Among 12 crystals that contain indium, a crystal with an effective hole mass of 1.448 mₑ, within 0.020 mₑ, is sought. Each effective hole mass comes from an LDA calculation in CP2K, done one candidate after another. r2SCAN was used beforehand to relax the crystal structures. For the candidates, earlier calculations provide the band gap listed here.

```
candidate   structure  band gap (eV)
InTlB2O6          R-3          1.513
Sc4InN5          R-3m          0.364
AlGaIn2N4          Pm          0.692
In2BN3         P6_3mc          0.456
ScGa2In3N6       C2/m          1.000
Sc4InN5          Immm          0.496
GaIn5P6         P-4m2          0.416
Al3GaInP5         R3m          1.069
ScIn5N6          P3m1          0.298
Sc4AlInN6        C2/m          0.837
Zn3AlInO6         R3m          0.550
YScInN3          I4mm          0.537
```

Earlier results for crystals that contain indium show that those with a larger band gap mostly have a larger effective hole mass, and this guides the choice. First, Sc4InN5 (Immm) is calculated, giving 0.462 mₑ. InTlB2O6 follows, as its band gap of 1.513 eV is larger and the last result was too low. The result is 1.447 mₑ. This matches the target of 1.448 mₑ within the tolerance, and after two runs the crystal sought has been found.